This memo reports a search among 10 crystals of space group P4/mmm for one with a mean nearest-neighbour distance of 2.100 Å, to within 0.050 Å. Candidates are calculated one after another with PBEsol using SIESTA. The mean atomic mass of every candidate is already known and is listed below.

```json
[
  {"candidate": "LuYMg6", "mean atomic mass (u)": 51.21},
  {"candidate": "CdCoO2", "mean atomic mass (u)": 50.84},
  {"candidate": "Ba2TeSe", "mean atomic mass (u)": 120.31},
  {"candidate": "ZnPd", "mean atomic mass (u)": 85.90},
  {"candidate": "Ga2TeS", "mean atomic mass (u)": 74.78},
  {"candidate": "GaCuS2", "mean atomic mass (u)": 49.35},
  {"candidate": "Mg2ZrTiO6", "mean atomic mass (u)": 28.37},
  {"candidate": "ScInN2", "mean atomic mass (u)": 46.95},
  {"candidate": "Sr2TaAlO6", "mean atomic mass (u)": 47.92},
  {"candidate": "Sc2ZnPb", "mean atomic mass (u)": 90.62}
]
```

Earlier results for crystals of space group P4/mmm show that those with a higher mean atomic mass mostly have a larger mean nearest-neighbour distance. This guides the choice of candidates.

ZnPd was calculated first and gives 2.627 Å. The value is above target. A lower mean atomic mass should help, so LuYMg6 (mean atomic mass 51.21 u) was run next and gives 3.229 Å. The result for LuYMg6 moved away from the target, against the rule of thumb, so mean atomic mass is not all that counts. The search continues. Next, Mg2ZrTiO6, picked for its lower mean atomic mass of 28.37 u because the last value was too high. It returns 2.103 Å. The crystal meets the requirement, so no further candidates are checked. Total: three runs.